Question: which thickness of a film with (110) faces brings the minimum direct gap of CdO (zinc blende) to 0.645 eV, within 0.040 eV? We use PBE calculations in GPAW to find out. Pick the setting from this list: 3.6, 7.3, 10.9 and 14.6 Å. Other values cannot be run.

First we calculate at 3.6 Å. This gives 1.060 eV. Our first run took an end setting. The value came out too high. So we can only move in one direction. We try 7.3 Å and get 0.659 eV. This lies within the tolerance. The search took two runs.